## Which of the crystals of four elements has the desired maximum zone-centre phonon frequency without LO shift?

Which of 12 crystals of four elements has a maximum zone-centre phonon frequency without LO shift of 792.53 cm⁻¹, within 20.00 cm⁻¹? The maximum zone-centre phonon frequency without LO shift is calculated with PET-OMat-S in UPET 0.3.1, one candidate at a time. Earlier calculations provide the mean nearest-neighbour distance of each candidate, as listed below.

| candidate | mean nearest-neighbour distance (Å) |
|---|---|
| CdNi2Ag2Ge (P-6m2) | 2.61 |
| AlIn2SbN2 (Imm2) | 2.19 |
| CdCo6Cu2Si3 (Cmmm) | 2.39 |
| La3Al2BiO9 (P4/mmm) | 2.11 |
| Al3Ga2Sb3As2 (R3m) | 2.58 |
| InGeBiSe4 (I-4m2) | 2.83 |
| NbWSi2Ge2 (Amm2) | 2.70 |
| MgZnCr2O8 (P2) | 1.78 |
| CdCu2HgS4 (P3m1) | 2.37 |
| CeFeCoGe2 (I-4m2) | 2.51 |
| Sr2CrFeSe6 (Fm-3m) | 2.67 |
| SrMnBiAs (I4/mmm) | 2.93 |

In crystals of four elements, as earlier calculations show, a larger mean nearest-neighbour distance mostly coincides with a lower maximum zone-centre phonon frequency without LO shift. The search takes this tendency as its guide.

1. The first candidate is CdCu2HgS4, whose maximum zone-centre phonon frequency without LO shift comes out as 303.41 cm⁻¹.
2. With the value below the target, MgZnCr2O8 is chosen for its smaller mean nearest-neighbour distance of 1.78 Å. Its result is 822.22 cm⁻¹.
3. With the value above the target, La3Al2BiO9 is chosen for its larger mean nearest-neighbour distance of 2.11 Å. Its result is 801.99 cm⁻¹.

That matches the target of 792.53 cm⁻¹, so this crystal is the one being looked for.